Which of 13 crystals of space group P4/nmm has a density of 11.33 g/cm³, within 0.20 g/cm³? Candidates are calculated one after another with PBEsol in Quantum ESPRESSO. Below, the candidates appear with their mean atomic mass, which is known in advance.

```
candidate  mean atomic mass (u)
ZrAgGe2                      86
SrZnSbF                      73
KCuTe                        77
TiHg                        124
SrIF                         78
KLiS                         26
HfSiSe                       95
MnCuAs                       64
RuMoN                        70
LaFeAsO                      71
LaTeCl                      101
LiBeSb                       46
InCd                        114
```

For crystals of space group P4/nmm, earlier results show that the density is mostly higher where the mean atomic mass is higher. This rule guides which candidate comes next.

For LaFeAsO, the first candidate, the calculation gives 7.12 g/cm³. Since the result falls short of the target, InCd follows, its mean atomic mass being higher at 114 u. The result is 8.17 g/cm³. With the result too low, TiHg is chosen for its higher mean atomic mass of 124 u. It returns 11.38 g/cm³. With this result, the crystal sought has been found, and the search stops after three runs.